**A target mean nearest-neighbour distance among crystals of three elements**

Among 11 crystals of three elements, the search looks for one with a mean nearest-neighbour distance of 1.969 Å, within 0.030 Å. Each candidate is calculated separately with LDA in CP2K.

The mean atomic mass of each candidate is already known and is listed below.

| candidate | structure | mean atomic mass (u) |
|---|---|---|
| LaSF | P4/nmm | 63.3 |
| Ni3Sn2Bi2 | Cm | 118.8 |
| MgHg3Te4 | P-43m | 142.1 |
| ZnGeB4 | Pmmm | 30.2 |
| Y2BiO2 | I4/mmm | 83.8 |
| Mg4P2Se | P4/mmm | 34.0 |
| AgGaS2 | I-42d | 60.4 |
| Cd4As2Se | P-6m2 | 96.9 |
| TiAl2B6 | R-3m | 18.5 |
| Sc6VTe2 | P-62m | 64.0 |
| ZrCoBi | half-Heusler | 119.7 |

Earlier results for crystals of three elements show that those with a higher mean atomic mass mostly have a larger mean nearest-neighbour distance. The search uses this to choose the next candidate.

The search starts with MgHg3Te4, which gives 2.792 Å. The result is too high, so the next candidate has a lower mean atomic mass: ZnGeB4, with 30.2 u. It gives 1.977 Å. This crystal meets the target of 1.969 Å, found after two runs.